The task is to find, among 9 crystals that contain scandium, one whose formation energy is -1.397 eV/atom to within 0.100 eV/atom. Each candidate is calculated in turn with PBE+rVV10L in VASP. Earlier calculations provide the mean nearest-neighbour distance for all candidates, listed here.

```
candidate   structure  mean nearest-neighbour distance (Å)
ScGe2SbSe5       P3m1                               2.7483
ScAlO3            R3c                               1.9228
Sc4AlInN6        Cmmm                               2.1761
KMgScN2         P-4m2                               2.3100
YScInN3          P3m1                               2.3247
Sc3InN4         Pm-3m                               2.2794
Sc2Ge2Se5       P-3m1                               2.7232
Sc2O3            R-3c                               2.0730
ScAlGa2N4       P-42m                               1.9530
```

Among crystals that contain scandium, a larger mean nearest-neighbour distance has mostly gone with a higher formation energy in earlier results. This tells us where to look first.

Our first calculation is for ScAlO3, with a result of -3.313 eV/atom. We fell short, so next comes KMgScN2, whose mean nearest-neighbour distance of 2.3100 Å is larger. Its result is -0.843 eV/atom. Drawing a straight line through the two latest results, we expect the target at a mean nearest-neighbour distance of about 2.2232 Å. We take Sc4AlInN6, at 2.1761 Å, and obtain -1.426 eV/atom. That is within the tolerance, so this crystal is the one we wanted.